## Finding the pressure that gives Zr (bcc) the Fermi velocity we want

At what pressure does the Fermi velocity of Zr (bcc) reach 4.20 ×10⁵ m/s, to within 0.01 ×10⁵ m/s? In this example we answer that question with r2SCAN calculations in GPAW. We are limited to a fixed set of settings here, namely 0, 0.5, 1 and 1.5 GPa, so no other values can be chosen.

The first run, at 0.5 GPa, gives 4.15 ×10⁵ m/s.

That is too low, and a single run cannot tell us which way to go, so we make a second run at 1 GPa. It gives 4.17 ×10⁵ m/s.

If we draw a straight line through the last two results, it meets the target at roughly 1.75 GPa. We therefore run at 1.5 GPa, the closest available setting, and get 4.20 ×10⁵ m/s.

We have found it: 1.5 GPa gives 4.20 ×10⁵ m/s, close enough to 4.20 ×10⁵ m/s.